Calculations with PET-OMAD-S, performed in UPET 0.3.1, were used to establish at which pressure the change in volume per atom of CuAuIBr (Pmm2) came to -6.1 % within a tolerance of 0.4 %. The calculations were restricted to 1.5, 3, 4.5 and 6 GPa, and no other settings were available.

A first calculation was carried out at 4.5 GPa and gave -7.4 %.
This was lower than the target. A single result did not show in which direction to move, so the calculation was repeated at 6 GPa, which gave -9.3 %.
Drawing a straight line through the two most recent results gave an estimate of about 3.5 GPa. At 3 GPa, the nearest setting available, the value was -5.3 %.
The search ended without a setting inside the tolerance. Results at the adjacent settings 3 GPa and 4.5 GPa bracketed the target of -6.1 %, with 3 GPa the closer at -5.3 %. Interpolating linearly, the target would have been reached at roughly 3.6 GPa.